YTaO4 (P-4m2): the pressure that gives a chosen lattice parameter a

Goal: the pressure at which the lattice parameter a of YTaO4 (P-4m2) reaches 3.5228 Å, within 0.0020 Å. Calculations use LDA in VASP 6.6.1. The available settings are 0, 2.5, 5, 7.5 and 10 GPa. No others can be run.

At 0 GPa, the first calculation gives 3.5327 Å. The value so far is too high. It is known that pressure usually shortens the lattice parameters. So the next setting is 5 GPa. It gives 3.5116 Å.

A straight line through the last two runs reaches the target at about 2.3 GPa. The nearest available setting is 2.5 GPa. It gives 3.5219 Å. The value is within the tolerance. The target was 3.5228 Å. Runs made: three runs.